**Search over share of In replaced by Ga for a target formation energy of ScIn3O6 (R3)**

This section determines the share of In replaced by Ga for which ScIn3O6 (R3) has a formation energy of −2.440 eV/atom, with a tolerance of 0.010 eV/atom. The calculations were done with VASP at the LDA level. Settings other than 0, 33.3, 66.7 and 100 % cannot be run.

A first calculation at 33.3 % yields −2.479 eV/atom. Too low. With a single point the direction is undetermined, so 100 % is tried next and gives −2.644 eV/atom. Since the step increased the deviation, the setting is moved to the other side, to 0 %, giving −2.414 eV/atom. The target of −2.440 eV/atom falls between the results for 0 % and 33.3 %, which are neighbouring settings, but neither result is within the tolerance. No available setting meets the target. The nearest result is −2.414 eV/atom, from 0 %. A straight line between the two results gives −2.440 eV/atom at about 13 %.